Here's the question: at which share of Br replaced by I does the lattice parameter c of CsPbBr3 (Pnma) reach 17.341 Å, to within 0.030 Å? We answer it with PET-MAD-S 1.6 calculations in UPET. The runs available to us cover 0, 33.3, 50, 75 and 100 %, and nothing in between.

At 100 %, the first calculation comes out at 17.917 Å. Look at where we started: an end of the range, and the value was already too high. Only one direction is left, so we go to 50 %, which gives 17.415 Å. Right direction, but not far enough yet. Next is 0 %, further along, with 16.894 Å. The results at 0 % and 50 % straddle the target. Going to 33.3 %, between them, we get 17.330 Å. Here the result is inside the tolerance, and the search is done after four runs. Between the runs, an interpolation puts exactly 17.341 Å at about 35.5 %.